The question was which of 10 crystals that contain lithium has a band gap of 4.66 eV, to within 0.20 eV. I calculated the band gap for one candidate at a time with PBE in Quantum ESPRESSO 7.5. I should mention that the crystal structures were relaxed beforehand with PBEsol, not with the method used here.

The mean atomic mass of each candidate, which was already available, is shown in the table that follows.

| candidate | structure | mean atomic mass (u) |
|---|---|---|
| LiAg3Pt2H4 | C2 | 72 |
| NaLi2CuS2 | P-6m2 | 27 |
| Li2Cd2PN | R3m | 47 |
| LiBrF6 | R-3 | 25 |
| LiTaO3 | Pnma | 47 |
| Li3WBr6 | Fm-3m | 68 |
| Li8TiO6 | R-3 | 13 |
| Na3LiNb4O12 | R3 | 32 |
| Li8SiO6 | P6_3cm | 12 |
| KLiBi2O6 | R32 | 56 |

Past results for crystals that contain lithium show the mean atomic mass and band gap moving in opposite directions for the most part, with a higher mean atomic mass generally meaning a smaller band gap. That shaped the order of the search. Li3WBr6 was calculated first and gave a band gap of 0.00 eV. Since the result is below the target, I picked Li8TiO6, whose mean atomic mass is lower, at 13 u. It came out at 3.47 eV. Being below the target, this pointed towards a lower mean atomic mass, so I took Li8SiO6 next, with a mean atomic mass of 12 u, and got 4.71 eV. This crystal fits the target, so no further candidates needed checking.